The question considered here is at which biaxial strain in the (100) plane the volume per atom of Al5AgWMo (P4/mmm) reaches 15.78 Å³, to within 0.04 Å³. It is answered by calculations with r2SCAN in VASP 6.6.1. Only the settings 0, +1.2, +2.4 and +3.6 % are accessible to calculation.

Starting at 0 %, one obtains 15.31 Å³. The value obtained so far is too low. Since stretching a crystal usually gives it more volume, the next run is made at +2.4 %, which gives 15.70 Å³. The previous step was in the correct direction but insufficient. Continuing to +3.6 % gives 15.88 Å³. For the neighbouring settings +2.4 % and +3.6 %, the results lie on either side of the target of 15.78 Å³. Neither is close enough to it. A linear estimate puts the target at about +2.9 %, and the closest of the available settings is +2.4 %, which gives 15.70 Å³.